Calculations with AM05 in SIESTA are made, one candidate after another, to find which of 10 crystals that contain silver reaches a formation energy of 0.67 eV/atom within 0.04 eV/atom. The mean atomic mass is already known for each candidate and is listed below:

| candidate | mean atomic mass (u) |
|---|---|
| MgAg (R-3m) | 66.1 |
| AgRhRu2 (P3m1) | 103.2 |
| Ag6SeC (P-6m2) | 92.3 |
| AgHgS (Cmcm) | 113.5 |
| Al2InAgTe4 (I-4) | 98.4 |
| Mg3Ag2P2S (P4/mmm) | 47.8 |
| NaAgS (Cmcm) | 54.3 |
| AgMo (Cmmm) | 101.9 |
| Al3Ag (P-3m1) | 47.2 |
| InAg9Sn2 (P-6m2) | 110.3 |

The selection is guided by a trend found earlier for crystals that contain silver: those with a higher mean atomic mass tend to have a higher formation energy.

The search begins with Al3Ag. Its formation energy is calculated to be -0.02 eV/atom. A higher mean atomic mass is called for, as the last value was too low. For Ag6SeC, with a mean atomic mass of 92.3 u, the calculation gives 0.68 eV/atom. Since this result is within the tolerance, the crystal in question is the one looked for.